# Finding the biaxial strain in the (001) plane that gives Ti2TaMoSi4 (Pmm2) a chosen in-plane stress

Our target is an in-plane stress of -3.89 GPa for Ti2TaMoSi4 (Pmm2), with a tolerance of 0.40 GPa. The setting we vary is the biaxial strain in the (001) plane, and each run uses PBE in VASP 6.6.1. In this workflow the setting can take the values -1.5, -0.75, +0.75 and +1.5 % and nothing in between.

The search begins with a run at +1.5 %, which gives 4.18 GPa.
The current value is too high. Since more stretching needs more tensile stress, the next setting has to lie on the side that corrects this, which is +0.75 %. It gives 2.24 GPa.
From a straight line through the last two points, the target should lie near -1.62 %. The nearest setting we can use is -1.5 %, and it gives -4.14 GPa.
This meets the target within the tolerance, and the search is complete after three runs.